We sought the crystal among 9 crystals of space group R3m that contain selenium whose band gap is 0.39 eV, within 0.03 eV. The band gap was calculated for one candidate at a time with PBEsol in FLEUR. The crystal structures had been relaxed beforehand with a different method, PBE. Each candidate is listed below with its known mean atomic mass.

| candidate | mean atomic mass (u) |
|---|---|
| ZnCdTeSe | 96.1 |
| Zn2SeS | 60.4 |
| Mn2TeSe | 79.1 |
| MgHgTeSe | 107.9 |
| GeSnTeSe | 99.5 |
| CrAgSe2 | 79.5 |
| CdHgTeSe | 129.9 |
| Hg2TeSe | 151.9 |
| MgPbSeS | 85.6 |

Among crystals of space group R3m that contain selenium, a higher mean atomic mass mostly goes with a smaller band gap, according to earlier results. We use this to guide the search.

The first calculation, for Zn2SeS, gave 1.23 eV. Since the value was above the target, we chose a crystal with a higher mean atomic mass. The choice was MgHgTeSe, at 107.9 u, which gave 0.00 eV. The last two results define a straight line that reaches the target at a mean atomic mass of about 92.8 u. The nearest remaining candidate, ZnCdTeSe with 96.1 u, gave 0.52 eV. Drawing a straight line through the last two results gives a mean atomic mass of about 99.0 u for the target. We chose GeSnTeSe, at 99.5 u, and obtained 0.40 eV. It is therefore the crystal that was looked for. The search required four runs.